This search uses HSE06 in the unnamed code to find the strain along [001] under uniaxial stress at which V7Ru (I4/mmm) reaches a volume per atom of 12.801 Å³ within 0.007 Å³. Runs were not possible at arbitrary settings. We could use -4.5, -3, -1.5 and 0 % and no others.

A first run at 0 % returns 12.934 Å³.

The result so far is too high. Since stretching a crystal usually gives it more volume, the next setting should lie on the side that corrects this, so we ran -1.5 %, which gave 12.901 Å³.

The last step went the right way, but not far enough, so we go further, to -3 %. This gives 12.855 Å³.

Drawing a straight line through the last two results, we expect the target near -4.8 %. We take the closest setting we can, -4.5 %, and get 12.800 Å³.

This meets the target within the tolerance, and the search stops here. All together, four runs were made.

Here are the same runs again as a table, in the order in which they were made.

| strain (%) | volume per atom (Å³) |
|---|---|
| 0 | 12.934 |
| -1.5 | 12.901 |
| -3 | 12.855 |
| -4.5 | 12.800 |